# Looking through crystals of space group C2/m for a given band gap

Which of these 13 crystals of space group C2/m has a band gap of 0.70 eV, within 0.05 eV? The band gap is calculated for one candidate at a time with r2SCAN+rVV10 in the unnamed code.

For reference, the table below gives the mean nearest-neighbour distance of the candidates, taken from earlier calculations.

| candidate | mean nearest-neighbour distance (Å) |
|---|---|
| CrBr2 | 2.5379 |
| MnAl2FeF10 | 1.8166 |
| Sc6GaN7 | 2.2114 |
| TaMo2S6 | 2.4068 |
| HfPtS4 | 2.4395 |
| As2Te3 | 2.7058 |
| MnH2O2 | 1.2096 |
| Co2As2O7 | 1.7559 |
| TiPtS4 | 2.4062 |
| ZrPtS4 | 2.4469 |
| Bi4Sb2Te8S | 3.0280 |
| Y6AlN7 | 2.3180 |
| AlB3N4 | 1.4950 |

Earlier results for crystals of space group C2/m show that those with a larger mean nearest-neighbour distance mostly have a smaller band gap. We use this to choose the next candidate.

1. The search opens with Co2As2O7, whose band gap is 1.43 eV.
2. The last result sits above the target. Next comes Y6AlN7, with its larger mean nearest-neighbour distance of 2.3180 Å, and it gives 0.73 eV.

This is the one. No further candidates are needed.